Searching crystals of space group Pmm2 for a target minimum direct gap

This search covers 10 crystals of space group Pmm2. The goal is a minimum direct gap of 1.5 eV within 0.1 eV, and candidates are calculated one after another using LDA in CP2K.

For each candidate we already have the volume per atom from previous calculations, as listed here:

| candidate | volume per atom (Å³) |
|---|---|
| Sc3InN4 | 13.2 |
| Si7Sn | 21.0 |
| Al4As3P | 21.7 |
| AlInSbAs | 27.8 |
| Ga4As3P | 21.5 |
| Al2GaBSb4 | 25.3 |
| VInPb2O6 | 14.0 |
| Cd4Te3Se | 32.0 |
| Al3InAs4 | 23.5 |
| Al2GaBAs4 | 19.9 |

Earlier results for crystals of space group Pmm2 show that those with a larger volume per atom mostly have a smaller minimum direct gap. We use this to guide the choice of the next candidate. Run 1: Si7Sn, giving 0.4 eV. Too low. We move to a crystal with a smaller volume per atom, namely Sc3InN4 (13.2 Å³), which gives 1.5 eV. This crystal falls within the tolerance of the target, so the search ends with it.